**Screening of crystals that contain cobalt for a target density**

This section describes a search among 13 crystals that contain cobalt for a density of 6.3 g/cm³ (tolerance 0.2 g/cm³). Candidates were calculated sequentially with PBE in Quantum ESPRESSO 7.5.

For all candidates, the mean atomic mass is available beforehand, as listed below.

| candidate | mean atomic mass (u) |
|---|---|
| Hf2CoPt3Si4 (P-4m2) | 111 |
| Fe2CoNi (P-6m2) | 57 |
| Mn2CoPd (P-6m2) | 69 |
| CdCoO2 (P4/mmm) | 51 |
| CaFeCoP2 (I-4m2) | 43 |
| Ti3Co3Si2Ge (P-6) | 50 |
| CoRuSi2 (P4mm) | 54 |
| Co3Ni2Si10 (I4/mmm) | 38 |
| CoPt3Si8 (R-3m) | 72 |
| Al2CoCu2 (Imm2) | 48 |
| Co3Cu (I4/mmm) | 60 |
| InCoNi (P6_3/mmc) | 77 |
| MnCoSi (Pnma) | 47 |

Previous results for crystals that contain cobalt show a general tendency for the density to be higher when the mean atomic mass is higher, and candidates were chosen with this in mind. The first candidate is CdCoO2, for which the density comes out at 7.1 g/cm³. The value lies above the target. The next candidate, CaFeCoP2, has a lower mean atomic mass of 43 u and yields 5.1 g/cm³. The last two results, connected by a straight line, point to a mean atomic mass of around 48 u. Of those remaining, Al2CoCu2 lies nearest at 48 u and yields 6.3 g/cm³. This is the crystal sought, identified after three runs.